Matching a required band gap within crystals that contain sulfur

Sought: one of 10 crystals that contain sulfur with a band gap of 2.18 eV, within 0.10 eV. Candidates are calculated one at a time with PBE0@PBE in GPAW. Structures were relaxed beforehand with PBEsol. Known mean atomic mass of the candidates:

```
candidate          mean atomic mass (u)
ZnCd2S3 (P3m1)                     64.4
ZrSn3S8 (R-3m)                     58.7
Pb5TeS4 (I4/m)                    129.2
Cs4H4SeS3O16 (P1)                  34.5
MgCdS2 (P-4m2)                     50.2
Mg2ZnCdS4 (P3m1)                   44.3
Cd6TeSe3S2 (C2)                    91.9
MgZn3Se2S2 (P3m1)                  55.3
Pb2SeS (P2/m)                     131.4
CdHgS2 (P-4m2)                     94.3
```

Among crystals that contain sulfur, those with a higher mean atomic mass have mostly had a smaller band gap in earlier results, and the search uses this.

Starting with CdHgS2 gives a band gap of 1.87 eV.

The value lies below the target, so Cd6TeSe3S2 is chosen for its lower mean atomic mass, 91.9 u. It yields 2.13 eV.

That is close enough to the target, and this crystal is the one looked for.